**Finding the biaxial strain in its plane that gives HfSiTe (single layer) its desired film height**

The aim here is to find the biaxial strain in its plane at which HfSiTe (single layer) attains a film height of 6.940 Å, to within 0.006 Å. The answer comes from calculations with PBEsol, run in GPAW 26.7.0. Calculations are available only at the following settings: 0, +0.5, +1 and +2 %.

At +1 %, the starting point, the calculation returns 6.878 Å. This is too low, and a single run does not show which way to go, so a second run is made at 0 %. It gives 6.944 Å. This meets the target within the tolerance, and two runs were needed in all. If the value is interpolated between runs, 6.940 Å itself corresponds to roughly +0.061 %.